**Searching crystals that contain magnesium for a wanted formation energy**

We search 11 crystals that contain magnesium for one whose formation energy equals -1.335 eV/atom within 0.040 eV/atom. Each candidate in turn gets a calculation with PBEsol in the unnamed plane-wave code.

The table below lists the mean nearest-neighbour distance of every candidate, taken from earlier calculations.

```
candidate     structure  mean nearest-neighbour distance (Å)
MgHfSi         P6_3/mmc                                2.702
MgCu2SiS4        Pmn2_1                                2.211
MgSnAs2             R3m                                2.580
MgV2O6             C2/m                                1.734
MgPd3            I4/mmm                                2.756
SrMg2AlIn          I4mm                                2.916
MgZnGaAgS4          I-4                                2.336
MgSn2Bi2           R-3m                                3.049
MgCoSn2O4            Cm                                2.050
MgMnCu4Si2S8         Pm                                2.205
MgCu3O4            P3m1                                1.929
```

The choice follows a trend from earlier results for crystals that contain magnesium: those with a larger mean nearest-neighbour distance mostly have a higher formation energy.

For MgMnCu4Si2S8, the first candidate, the calculated formation energy is -0.637 eV/atom.

A smaller mean nearest-neighbour distance should bring the value down, so we try MgV2O6 (1.734 Å) and find -2.497 eV/atom.

From a straight line through the last two results, the target corresponds to a mean nearest-neighbour distance of about 2.028 Å. Of the crystals left, MgCoSn2O4 (2.050 Å) fits best and returns -1.309 eV/atom.

The crystal thus fulfils the condition, and the search ends after three runs.